Using CP2K with rev-vdW-DF2, runs for CO2 (Pnma) at different values of pressure are made until the volume per atom comes within 0.2 Å³ of 14.7 Å³. Runs can be done at 0, 1, 2, 3 and 4 GPa only.

The search starts at 2 GPa, which gives 12.6 Å³.

Current result is too low, and pressure lowers the volume per atom. That points to 0 GPa, which comes out at 14.7 Å³.

Close enough to 14.7 Å³. Done after two runs.